Search for the pressure that gives PbTiO3 (P4mm) a target Debye temperature

The question is at which pressure the Debye temperature of PbTiO3 (P4mm) reaches 521.9 K, within 9.0 K. Calculations with PET-OMAD-S in UPET 0.3.1 answer it. No runs can be made at settings other than 0, 5, 10 and 20 GPa.

The first run is made at 0 GPa. It gives 329.4 K.
Step one took the extreme setting. The value came out too low. This leaves settings on a single side. 5 GPa is chosen next. The result is 412.6 K.
By a straight line through the last two points, the target lies near 11.6 GPa. 10 GPa is the nearest setting available. It yields 443.2 K.
Drawing a straight line through the last two runs puts the target at about 22.9 GPa. The run is made at 20 GPa, as close as possible. It gives 518.4 K.
The tolerance is met. The search concludes with four runs in total.